Searching films that contain aluminium for a target electron affinity

Among 10 films that contain aluminium, we searched for one with an electron affinity of 3.0 eV, within 0.1 eV, calculating the electron affinity with PBEsol in GPAW 26.7.0 for one candidate at a time. The band gap of each candidate, known from earlier calculations, is listed below.

```
candidate             crystal structure    film  band gap (eV)
Al5As4P(100)                       Imm2   8.0 Å            1.1
AlGaSbAs(11-20)                    P3m1   8.3 Å            1.0
Al2PN(11-20)                       P3m1   5.2 Å            1.4
AlIn3N4(11-20)                     P3m1   3.4 Å            1.3
AlNO4(100)                         P2_1   3.9 Å            5.2
AlBSbN(11-20)                      P3m1   6.8 Å            0.4
BaAl2Te4(100)                      I422  12.7 Å            1.8
GaAlAs2(11-20)                      R3m  16.1 Å            0.9
AlH3(100)                          Pnnm   8.1 Å            2.4
Al3In3SbAs3P2(10-10)               P31m  12.4 Å            1.1
```

Previous results on films that contain aluminium showed the band gap and the electron affinity mostly moving in opposite directions, those with a larger band gap having a smaller electron affinity. This guided the search.

We began with AlGaSbAs(11-20), which gave 4.1 eV.

The value lay above the target, and the search moved to a larger band gap. The candidate AlH3(100), with a band gap of 2.4 eV, gave 3.0 eV.

This value fell within the tolerance, so the crystal was accepted and the search was concluded.